Using MACE-MPA-0+D3(BJ) in MACE 0.3.16, I searched 10 crystals with the zinc-blende structure for an elastic constant C12 of 40.28 GPa, within 4.00 GPa, one calculation at a time.

Here is the mean nearest-neighbour distance of each candidate, as found in earlier calculations.

| candidate | mean nearest-neighbour distance (Å) |
|---|---|
| SiC | 1.8863 |
| CdSe | 2.6588 |
| SnC | 2.1707 |
| BSb | 2.2805 |
| GaP | 2.3592 |
| GeC | 1.9893 |
| CdTe | 2.8354 |
| GaSb | 2.6522 |
| CdS | 2.5429 |
| AlP | 2.3558 |

In earlier results for crystals with the zinc-blende structure, a larger mean nearest-neighbour distance is mostly paired with a lower elastic constant C12. I used that pattern to decide which candidate to try. I began with GeC and got 129.27 GPa. Since the value is too high, I chose GaSb, with a mean nearest-neighbour distance of 2.6522 Å, which is larger. The result is 44.85 GPa. Drawing a straight line through the last two results, I expect the target near a mean nearest-neighbour distance of 2.6881 Å. The closest candidate left is CdSe, at 2.6588 Å, which gives 40.26 GPa. That value is what I was looking for, so the search ends with this crystal.